The following runs, performed with LDA in CP2K 2026.2, seek the thickness of a film with (001) faces that brings the work function of MgZn2 (C2/c) to 4.034 eV, with a tolerance of 0.006 eV. The crystal structures had been relaxed with r2SCAN before these calculations were performed. Calculations are available only at the following settings: 4.8, 7.2, 9.6 and 12.1 Å.

The search begins at 7.2 Å, where the result is 3.966 eV. The result lies below the target. To establish the direction of the trend, a second run is performed at 4.8 Å, with the result 4.031 eV. With this result inside the tolerance, the search is complete after two runs.